The aim is to identify, among 12 crystals that contain tantalum, one with a volume per atom of 22.9 Å³ (within 0.4 Å³), calculating candidates one after another with PBE in VASP 6.6.1.

Below, the candidates are listed together with their mean atomic mass, which is known beforehand.

| candidate | structure | mean atomic mass (u) |
|---|---|---|
| LiTa3 | P6_3/mmc | 137.4 |
| Hf2TaO3 | P-4m2 | 97.7 |
| NaTaO2 | Pmmm | 59.0 |
| Ta3As5 | P4/mmm | 114.7 |
| TaRu5 | P-62m | 114.4 |
| Hf2TaN4 | Cmmm | 84.9 |
| Ta3Si2 | R-3m | 119.8 |
| Ta4In3 | P6/mmm | 152.6 |
| Ta2Si | P-62m | 130.0 |
| Ta3Cr | Fm-3m | 148.7 |
| TaPb2 | I4/mmm | 198.4 |
| Ta2Tl | antifluorite | 188.8 |

Earlier results for crystals that contain tantalum show that those with a higher mean atomic mass mostly have a larger volume per atom. This trend guided the choice of candidates.

1. For NaTaO2, the first candidate, the result is 14.6 Å³.
2. Since the value is below the target, the next choice is Ta4In3, whose mean atomic mass is higher at 152.6 u. The result is 19.5 Å³.
3. Below target. Next is Ta2Tl, chosen for its higher mean atomic mass (188.8 u), with the result 22.8 Å³.

This matches 22.9 Å³ within the tolerance, and the search ends with this crystal.